This search covers 10 crystals that contain chlorine. The target is a minimum direct gap of 4.45 eV, within 0.10 eV. We run PBEsol in Elk for one candidate at a time. The crystal structures were relaxed beforehand with another method, r2SCAN.

Below is the mean atomic mass of each candidate. These values are already known.

| candidate | structure | mean atomic mass (u) |
|---|---|---|
| Li6BrClO2 | P4/mmm | 19 |
| Rb2LaAgCl6 | Fm-3m | 63 |
| CsCdCl3 | cubic perovskite | 70 |
| Cs2PtCl6 | Fm-3m | 75 |
| K2NaAsCl6 | Fm-3m | 39 |
| InAgAsCl | P3m1 | 83 |
| K2SnCl6 | Fm-3m | 46 |
| Cs2PbCl6 | Fm-3m | 76 |
| CsSnBrCl2 | P4/mmm | 80 |
| NaCdCl3 | cubic perovskite | 48 |

Among crystals that contain chlorine, the minimum direct gap is mostly smaller where the mean atomic mass is higher. This is known from earlier results. We choose candidates with it in mind. The first candidate is Cs2PtCl6. The calculation gives 1.92 eV. The result is too low, so we go to a lower mean atomic mass. The next candidate is K2NaAsCl6 (mean atomic mass 39 u). We get 3.22 eV. Too low. We move to a lower mean atomic mass and choose Li6BrClO2, whose mean atomic mass is 19 u. The result is 4.51 eV. This matches the target of 4.45 eV. The search ends here.